The task is to find the biaxial strain in the (0001) plane that brings the mean nearest-neighbour distance of TaGe2Sb (R3m) to 2.640 Å, within 0.002 Å. Each run is a calculation with PBEsol in GPAW. Runs are possible only at the settings 0, +1, +2 and +3 %.

A first calculation at +2 % yields 2.654 Å. Physics helps here: stretching a crystal usually moves its atoms apart. The current value is too high. So we move to 0 %. Its result is 2.637 Å. The results at 0 % and +2 % bracket the target. The next run is at +1 %, between the two. This gives 2.645 Å. We cannot hit 2.640 Å with any available setting. The two neighbours 0 % and +1 % bracket it, but both fall outside the tolerance. The closer one is 0 %, which gives 2.637 Å. By linear interpolation, the target corresponds to about +0.4 %.